# Searching crystals of space group P3m1 for a target mean nearest-neighbour distance

Task: among 10 crystals of space group P3m1, find one with a mean nearest-neighbour distance of 2.66 Å, within 0.02 Å. I compute one candidate at a time, using MACE-MPA-0 in MACE.

Known mean atomic mass for all candidates:

| candidate | mean atomic mass (u) |
|---|---|
| Nb3VSiC3 | 49.2 |
| SrPbO3 | 68.6 |
| MnCd3As2I2 | 99.5 |
| LuInO3 | 67.6 |
| ZnCdSeS | 72.2 |
| Ga3SbAs2 | 80.1 |
| TaCo2Cu | 90.6 |
| AlRh | 64.9 |
| Mg3Zn4CdO8 | 35.9 |
| GaAuPd2Sn | 119.6 |

I rely on a trend seen in earlier results for crystals of space group P3m1: a higher mean atomic mass usually means a larger mean nearest-neighbour distance.

The first calculation, for TaCo2Cu, gives 2.51 Å. Below target. The next choice is MnCd3As2I2, with a higher mean atomic mass of 99.5 u, giving 2.65 Å. This is the crystal I was looking for.